## Screening crystals that contain silicon for a target maximum atomic spin moment

This memo reports a search among 8 crystals that contain silicon for one with a maximum atomic spin moment of 0.98 μB, to within 0.10 μB. Candidates are calculated one after another with PW91 using GPAW. Before these calculations, all structures were relaxed using PBEsol. Earlier calculations give the density of states near the Fermi level for every candidate, as listed below.

| candidate | DOS within 0.2 eV of the Fermi level (states/eV per atom) |
|---|---|
| ZrCoNiSi2 (I-4m2) | 0.698 |
| MnFePdSi (F-43m) | 0.424 |
| MnSi (P2_13) | 0.628 |
| Ti3Co3SiGe2 (P-62m) | 0.824 |
| Hf3Co3SiGe2 (P-62m) | 0.670 |
| MnCo2Si (Heusler) | 0.302 |
| HfCoNiSi2 (I-4m2) | 0.688 |
| YMnSi (P4/nmm) | 0.785 |

For crystals that contain silicon, earlier results link a higher density of states near the Fermi level to a smaller maximum atomic spin moment in most cases. The choice of candidates follows that trend. Starting with Ti3Co3SiGe2 gives a maximum atomic spin moment of 0.10 μB. The value is below target. A lower density of states near the Fermi level should help, so HfCoNiSi2 (density of states near the Fermi level 0.688 states/eV per atom) was run next and gives 0.28 μB. Since the result falls short, MnSi is chosen for its lower density of states near the Fermi level of 0.628 states/eV per atom. Result: 0.97 μB. This is the crystal the search was looking for, so it ends here.